Matching a target band gap within a set of crystals that contain scandium

This search asks which of 9 crystals that contain scandium reaches a band gap of 0.9 eV, with a tolerance of 0.2 eV. The calculations use PBE in CP2K and treat the candidates one by one. For each candidate we also know the mean nearest-neighbour distance from previous calculations. These values are collected in the following table.

| candidate | structure | mean nearest-neighbour distance (Å) |
|---|---|---|
| LuSc2AlO6 | R3 | 2.0050 |
| KBa6Sc | P-6m2 | 4.2243 |
| Sc4InN5 | C2/m | 2.2287 |
| ScTlGe | half-Heusler | 2.9506 |
| YSc2F9 | Cmmm | 2.0483 |
| Sc3Cd2AgSn3 | Amm2 | 2.8981 |
| ScTlS2 | P6_3/mmc | 2.7613 |
| Sc2BiF9 | Cmmm | 2.0635 |
| Sc2AlN3 | Immm | 2.1399 |

We can let earlier results guide the search. Among crystals that contain scandium, those with a larger mean nearest-neighbour distance have mostly shown a smaller band gap.

The first candidate is Sc2BiF9, and the calculation gives a band gap of 4.8 eV. The result is too high. Following our rule, we turn to Sc3Cd2AgSn3, which has a larger mean nearest-neighbour distance of 2.8981 Å, and obtain 0.0 eV. A linear estimate from the last two results gives a mean nearest-neighbour distance of about 2.7416 Å. The closest remaining candidate is ScTlS2, at 2.7613 Å. The result is 0.9 eV. This crystal therefore meets the target of 0.9 eV within the tolerance, and the search stops after three runs.